**Picking a crystal by its maximum atomic spin moment from films that contain ruthenium**

Which of 10 films that contain ruthenium has a maximum atomic spin moment of 1.39 μB, within 0.03 μB? The maximum atomic spin moment is calculated with LDA in SIESTA, one candidate at a time. Structures were relaxed beforehand with PBEsol.

Previous calculations provide the density of states near the Fermi level for each candidate, shown in the table.

| candidate | crystal structure | film | DOS within 0.2 eV of the Fermi level (states/eV per atom) |
|---|---|---|---|
| CoRu(11-20) | R-3m | 5.2 Å | 1.7 |
| CoRuSiGe(001) | P2_1 | 14.1 Å | 0.8 |
| CoRu3(001) | C2/m | 13.7 Å | 1.4 |
| TiTaCoRu(110) | P4mm | 8.6 Å | 0.9 |
| CoRh2Ru(001) | – | 8 Å, Ru at the surface | 1.6 |
| CoRu3Mo3(11-20) | R3m | 6.7 Å | 1.2 |
| NiCu3Ru(110) | I4mm | 3.6 Å | 1.3 |
| Co3IrRu2(100) | – | 9 Å, Ir at the surface | 1.5 |
| Co3RhRu2(100) | – | 9 Å, Rh at the surface | 1.5 |
| AlCoRu(001) | Cmcm | 10.6 Å | 1.3 |

In earlier results for films that contain ruthenium, densities of states near the Fermi level and maximum atomic spin moments mostly rise together: a higher density of states near the Fermi level, a larger maximum atomic spin moment. The selection follows this trend.

We start with TiTaCoRu(110) and obtain 0.59 μB.

Too low, so next comes a crystal with a higher density of states near the Fermi level: Co3RhRu2(100), at 1.5 states/eV per atom. It gives 1.35 μB.

The value falls short of the target, so the next candidate has a higher density of states near the Fermi level. CoRh2Ru(001), at 1.6 states/eV per atom, gives 1.07 μB.

CoRh2Ru(001) breaks the rule of thumb: its result lies further from the target, so more than the density of states near the Fermi level plays a part. Since that is too low, CoRu(11-20), with a higher density of states near the Fermi level of 1.7 states/eV per atom, is next. Result: 1.41 μB.

This crystal matches the target value 1.39 μB, so the search stops after four runs.